**Matching a wanted formation energy within a set of crystals that contain aluminium**

Target: a formation energy of -0.5319 eV/atom, with a tolerance of 0.0300 eV/atom. Candidates: 11 crystals that contain aluminium. Each is calculated in turn with PET-MAD-S 1.6+D3(BJ) in UPET.

We start from the mean nearest-neighbour distance of each candidate, known from earlier calculations:

```
candidate     structure  mean nearest-neighbour distance (Å)
AlGa3In2As5P         P1                               2.4465
Al4GaAs5           Imm2                               2.4453
Al3GaIn2N6         P31c                               1.9332
AlB5PN5              Cm                               1.5154
Al2AsP              R3m                               2.3845
AlGaInBP4            Cm                               2.1852
AlInSbAs         Pmn2_1                               2.5425
BeAl2P2S          P-6m2                               2.2342
AlIn4Sb5           Imm2                               2.7495
AlGa3TlSb5          R3m                               2.6672
Al2B4PN5           Amm2                               1.4762
```

Earlier results for crystals that contain aluminium show that those with a larger mean nearest-neighbour distance mostly have a higher formation energy. We use this to guide the choice. The calculation for Al2AsP, our first candidate, gives a formation energy of -0.6503 eV/atom. The result is below the target, which points to a crystal with a larger mean nearest-neighbour distance. For AlInSbAs, with a mean nearest-neighbour distance of 2.5425 Å, the value obtained is -0.3179 eV/atom. From the last two results, a linear estimate places the target at a mean nearest-neighbour distance of about 2.4408 Å. Among the candidates left, Al4GaAs5 with 2.4453 Å is nearest. It gives -0.5655 eV/atom. A straight line through the last two results puts the target at a mean nearest-neighbour distance of about 2.4585 Å. Of the remaining candidates, AlGa3In2As5P comes closest, with 2.4465 Å, and gives -0.4367 eV/atom. The search comes up empty this time. Every result so far, together with the rule we followed, points to a mean nearest-neighbour distance between 2.4453 Å and 2.4465 Å for the wanted crystal. Yet no untried candidate has a value in that window. Al4GaAs5 came closest, with -0.5655 eV/atom.